Finding the biaxial strain in the (0001) plane at which ZnSiN2 (P3m1) reaches a target minimum optical phonon frequency

The minimum optical phonon frequency of ZnSiN2 (P3m1) depends on the biaxial strain in the (0001) plane. Runs with PET-OMat-S in UPET are used to find where it comes to 160.3 cm⁻¹, within 1.0 cm⁻¹. Runs can only be done at -0.75, 0, +0.75 and +1.5 %. Nothing in between is available.

At +0.75 %, the first calculation yields 178.7 cm⁻¹.
Too high so far, and one run alone gives no direction. At 0 %, the second run yields 169.8 cm⁻¹.
A straight line through the two latest runs crosses the target at about -0.80 %. The run at -0.75 %, nearest to this, gives 160.6 cm⁻¹.
That is close enough to the target of 160.3 cm⁻¹, so the search stops here after three runs.